# Tuning the minimum direct gap of WTe2 (single layer) by varying the biaxial strain in its plane

The task is to find the biaxial strain in its plane at which WTe2 (single layer) has a minimum direct gap of 1.30 eV, within 0.01 eV. The calculations are carried out with PBE in FLEUR MaX-R8.1. Structural relaxation was done beforehand, with PBEsol. The set of available settings is limited to -1, -0.5, 0, +0.5 and +1 %.

A first run at 0 % yields 1.23 eV.
This lies below the target, and one point alone does not tell us which way to move. At -0.5 % we obtain 1.30 eV.
The target of 1.30 eV is met within the tolerance, and the search ends here.